Finding the pressure that gives Ti (P6/mmm) a chosen mean nearest-neighbour distance

The aim is a mean nearest-neighbour distance of 2.5985 Å for Ti (P6/mmm), within 0.0030 Å, and the setting to vary is the pressure. Each run is an LDA calculation in GPAW. Runs are possible at 0, 3, 6 and 12 GPa, and at no other settings.

To start, I take 0 GPa and get 2.6357 Å. I have a value that is too high. Because pressure usually brings the atoms closer together, the next setting to try is 3 GPa, and it yields 2.6162 Å.

If the value changed linearly, the target would be reached at about 5.7 GPa. The closest available setting is 6 GPa. It gives 2.5982 Å. This is close enough to the target of 2.5985 Å, and the search ends after three runs.